### Adjusting the mean nearest-neighbour distance of YScInN3 (P3m1) by strain along [0001] under uniaxial stress

At which strain along [0001] under uniaxial stress does YScInN3 (P3m1) have a mean nearest-neighbour distance of 2.300 Å, within 0.001 Å? Calculations with PET-OMAD-S in UPET provide the answer. Runs exist for -3, -2, -1 and 0 % and for no other settings, so the question has to be answered on this grid.

At -3 %, the starting point, the result is 2.296 Å. Our current result is too low. We know from physics that stretching a crystal usually moves its atoms apart. This points to -1 % as the next setting, and the calculation gives 2.304 Å. Drawing a straight line through the last two results, we expect the target near -2.0 %. We run the closest available setting, -2 %, and obtain 2.300 Å. The result therefore meets the target of 2.300 Å within the tolerance, and we end the search.